This brief looks for the biaxial strain in the (001) plane at which W3MoO12 (P4) has an in-plane stress of -1.488 GPa, to within 0.200 GPa. The calculations use PBE and are run with the unnamed plane-wave code. For reference, the available settings are -1.5, -0.75, +0.75 and +1.5 %, and no others.

The search starts at +0.75 %, with a result of 0.685 GPa.

It is known that more stretching needs more tensile stress. With the current value too high, the next setting to try is -0.75 %, which yields -0.915 GPa.

A linear estimate based on the two most recent runs points to about -1.29 %. Running at the nearest setting, -1.5 %, gives -2.001 GPa.

The search stops here with no setting found. The target of -1.488 GPa falls between the results for the neighbouring settings -1.5 % and -0.75 %, but both miss the tolerance. The closest result is -2.001 GPa, for -1.5 %. Between them, a straight line reaches the target at about -1.15 %.

The table below lists every run described above, in the order in which they were made.

| strain (%) | in-plane stress (GPa) |
|---|---|
| 0.75 | 0.685 |
| -0.75 | -0.915 |
| -1.5 | -2.001 |